For SiGe4 (Imma), we searched for the biaxial strain in the (010) plane that brings the density to 4.923 g/cm³, allowing a deviation of 0.010 g/cm³, using PBEsol as implemented in Quantum ESPRESSO. Runs are available at -3, -2, -1 and 0 % and at no other settings.

Beginning at 0 %, we find 4.777 g/cm³. The value so far is too low. Since stretching a crystal usually lowers its density, the next run moved to -2 %, which gave 4.924 g/cm³. That result lies within the tolerance, and no further runs were needed. The search took two runs in total.